**Finding the biaxial strain in the (0001) plane that gives CrSeS (P3m1) a chosen maximum atomic spin moment**

For CrSeS (P3m1), the biaxial strain in the (0001) plane is varied until the maximum atomic spin moment reaches 2.322 μB within 0.006 μB, with each run calculated by rev-vdW-DF2 in VASP 6.6.1. At settings other than -4.5, -3, -1.5 and 0 %, no runs could be done.

We start at 0 %, which gives 2.361 μB. With the first run at the limit of the range and its value too high, only the settings on the far side were left to try. -1.5 % came next and gave 2.324 μB. The result lies close enough to 2.322 μB to count as a match, and the search stopped here.